A search over strain along [001] under uniaxial stress for the wanted mean nearest-neighbour distance of TiAl3 (I4/mmm)

Here is the question. At which strain along [001] under uniaxial stress does the mean nearest-neighbour distance of TiAl3 (I4/mmm) reach 2.7040 Å, within 0.0005 Å? We answer it with r2SCAN calculations in the unnamed plane-wave code. Nothing between the listed points is computed. The available settings are -0.8, 0, +0.8 and +1.6 %.

At +0.8 %, the first run gives 2.7010 Å.

That is too low. One run does not tell us which way to go, so we try +1.6 %. It gives 2.6980 Å.

The last two runs define a straight line. That line reaches the target around 0.00 %. So we go to 0 %, which gives 2.7042 Å.

That result falls inside the tolerance. The search ends here, with three runs in total.